**HfSnS4 (P2/m): the share of S replaced by Te required for a given lattice parameter c**

Calculations with PBE+D3(BJ) in VASP were used to find the share of S replaced by Te at which HfSnS4 (P2/m) has a lattice parameter c of 7.12 Å, within 0.05 Å. No runs can be made at settings other than 0, 25, 50, 75 and 100 %.

A value of 6.72 Å was obtained from the first run, at 25 %. Too low a value was obtained, and one run does not show which way to go. A second run at 50 % gave 6.89 Å. By a linear estimate through the last two runs, about 84 % would be needed. At 75 %, the nearest setting available, 7.14 Å was obtained. The tolerance is met by this value, so the search was concluded.

The table below gives every run mentioned above, in the sequence in which it was carried out.

```
share replaced (%)  c (Å)
25                   6.72
50                   6.89
75                   7.14
```